The aim was to find the biaxial strain in the (001) plane at which the strain normal to the plane of AlGa2As3 (Imm2) reached 0.68 %, within 0.10 %. Calculations with r2SCAN in the unnamed code were used. Runs were possible only at -1.5, -0.75, +0.75 and +1.5 %.

A first calculation at -1.5 % returned 1.32 %. The last value came out too high. As a crystal that is stretched in a plane usually gets thinner across it, the appropriate side was clear, and +0.75 % produced -0.67 %. A straight line through the last two runs reached the target at about -0.78 %. The nearest available setting, -0.75 %, gave 0.66 %. That met the target of 0.68 % within the tolerance, which closed the search.